Which of the crystals that contain copper has the wanted density

Which of these 10 crystals that contain copper reaches a density of 9.642 g/cm³, to within 0.400 g/cm³? Candidates were calculated one by one, LDA in VASP 6.6.1. The mean atomic mass of each candidate is already known:

| candidate | mean atomic mass (u) |
|---|---|
| SrCdCuO3 (Imm2) | 52 |
| TaCuIr3W (R3m) | 167 |
| Mn6GaCuN2 (Fm-3m) | 49 |
| Mg3CuAg4 (C222) | 71 |
| AlCuIr2 (P4/mmm) | 119 |
| Ni2Cu11Ag3 (P3m1) | 71 |
| TaNbCu2O6 (R32) | 50 |
| AlCuSeS (R3m) | 50 |
| CuO (wurtzite) | 40 |
| NiCu (CsCl type) | 61 |

Previous results for crystals that contain copper say that a higher mean atomic mass mostly means a higher density, at least within this group. The search relies on that. The calculated density of Mn6GaCuN2, the first candidate, is 8.213 g/cm³. The result is too low. NiCu, whose mean atomic mass is 61 u and so higher, gives 9.675 g/cm³. That is close enough to 9.642 g/cm³ to be within the tolerance, so this crystal is the one sought.